## Pressure needed for a chosen lattice parameter b in Al2B2SbN3 (Amm2)

This search finds the pressure for which the lattice parameter b of Al2B2SbN3 (Amm2) equals 7.4867 Å within 0.0080 Å. Calculations: LDA, CP2K 2026.2. The available settings are 0, 2, 4, 6 and 8 GPa. No other settings can be run.

We start at 2 GPa. The result is 7.5320 Å. The value so far is too high. Since pressure usually shortens the lattice parameters, the next setting is 4 GPa. It gives 7.4831 Å. This lies within the tolerance of the target. The search took two runs.